Goal: among 10 crystals of space group I-42m that contain tellurium, one with a transverse speed of sound of 1.63 km/s, within 0.02 km/s. I run PBEsol in the unnamed plane-wave code on the candidates one after the other. Here is the mean nearest-neighbour distance of each candidate, as known from earlier work:

```
candidate,mean nearest-neighbour distance (Å)
CdAu2GeTe4,2.6895
Zn2AlAuTe4,2.6406
Zn2AlAgTe4,2.6426
Cu3SbTe4,2.5710
Au2HgSiTe4,2.6336
Ga4GeSb2Te,2.5302
Al2CuAgTe4,2.5904
Cu2HgSiTe4,2.5775
Ga2HgTe4,2.6746
Mg2AlAuTe4,2.6804
```

From what I have seen before for crystals of space group I-42m that contain tellurium, the transverse speed of sound tends to fall as the mean nearest-neighbour distance rises. I pick candidates on that basis.

Candidate 1 is Ga4GeSb2Te. Result: 2.35 km/s. Too high. I moved to CdAu2GeTe4, whose mean nearest-neighbour distance is larger (2.6895 Å), and got 1.42 km/s. The last two results point, along a straight line, to a mean nearest-neighbour distance near 2.6535 Å. I ran Zn2AlAgTe4, whose mean nearest-neighbour distance is 2.6426 Å, and got 1.93 km/s. By a straight line through the last two points, the target lies at a mean nearest-neighbour distance of about 2.6702 Å. Of the candidates left, Ga2HgTe4 is closest with 2.6746 Å. It gives 1.59 km/s. The search turns up nothing further. What I have so far, together with the rule behind the search, places the wanted mean nearest-neighbour distance between 2.6426 Å and 2.6746 Å. I have no untried candidate in that range. My closest result remains 1.59 km/s, for Ga2HgTe4.